The aim is to find, among 14 crystals with the zinc-blende structure, a crystal whose lattice parameter a is 6.0657 Å to within 0.0800 Å. The lattice parameter a was computed with r2SCAN+D3(BJ) in GPAW 26.7.0, one candidate at a time.

The mean atomic mass of every candidate is known in advance and is listed below.

```
candidate  mean atomic mass (u)
HgSe                     139.78
AlN                       20.49
AlAs                      50.95
InN                       64.41
CuBr                      71.72
AlP                       28.98
HgI                      163.75
GaTe                      98.66
BSb                       66.28
CdSe                      95.69
AlSb                      74.37
MgO                       20.15
InP                       72.90
ZnSe                      72.18
```

The choice is guided by earlier results for crystals with the zinc-blende structure: those with a higher mean atomic mass mostly also have a larger lattice parameter a. The first candidate is AlP, whose lattice parameter a comes out as 5.4595 Å. This is too low, so the next candidate should have a higher mean atomic mass. We chose InN, with a mean atomic mass of 64.41 u, which gives 4.9814 Å. Here the rule of thumb does not hold: InN moves the result away from the target. Other factors besides the mean atomic mass evidently matter, and the search continues. Since the result is too low, we moved to a higher mean atomic mass and calculated HgSe (139.78 u), obtaining 6.1680 Å. This is above the target, so we turned to GaTe, whose mean atomic mass of 98.66 u is lower. Its result is 6.4942 Å. The result for GaTe moved away from the target, against the rule of thumb, so the mean atomic mass is not all that matters here. The search continues nonetheless. Since the result is too high, we moved to a lower mean atomic mass and calculated AlSb (74.37 u), obtaining 6.1415 Å. This crystal therefore meets the requirement, and no further candidates need to be calculated.